Dependence of the mean nearest-neighbour distance of NaLiBrCl (R3m) on biaxial strain in the (0001) plane, with a search for a set value

The aim is to find the biaxial strain in the (0001) plane that brings the mean nearest-neighbour distance of NaLiBrCl (R3m) to 2.738 Å within 0.003 Å, using PBE+D3 calculations performed in CP2K. The available runs are restricted to the settings -1.5, 0, +1.5 and +3 %.

At 0 %, the first run yields 2.712 Å.

The last value was too low. Because stretching a crystal usually moves its atoms apart, the search continued at +1.5 %, where the value is 2.736 Å. This meets the target within the tolerance, and the search is concluded.